## Determination of the pressure required for a target volume per atom in Zr3C2 (P6_3/mmc)

The volume per atom of Zr3C2 (P6_3/mmc) was calculated with VASP 6.6.1 at the PBEsol level for several values of the pressure, until a value of 15.33 Å³ was reached within 0.05 Å³. The available settings are restricted to 0, 2, 4 and 8 GPa.

A value of 15.47 Å³ resulted from the initial run at 0 GPa.
The value obtained so far was too high. Since pressure lowers the volume per atom, the search moved to 4 GPa, which gave 15.03 Å³.
The target is reached at about 1.3 GPa according to a straight line through the last two results. At 2 GPa, the closest available setting, 15.24 Å³ was found.
The search ends without a suitable setting. The target of 15.33 Å³ lies between the results for the neighbouring settings 0 GPa and 2 GPa, but neither of them is within the tolerance. The closest result, 15.24 Å³, is obtained with 2 GPa. Linear interpolation between the two results places the target at approximately 1.2 GPa.